At which biaxial strain in the (0001) plane does the density of states near the Fermi level of HfReSe2S2 (P-6m2) come to 0.54 states/eV per atom within 0.01 states/eV per atom? This was determined from a series of PBE+D3(BJ) calculations performed with VASP. Runs are available at -2.4, -1.2, 0, +1.2 and +2.4 % and at no other settings.

Starting at 0 %, we obtain 0.43 states/eV per atom.

This is too low, and since a single run does not indicate which direction to take, a second run was performed at +2.4 %. It gives 0.40 states/eV per atom.

The previous step increased the deviation from the target. The next setting, −2.4 %, lies on the opposite side and gives 0.53 states/eV per atom.

This meets the target within the tolerance, and the search is therefore complete.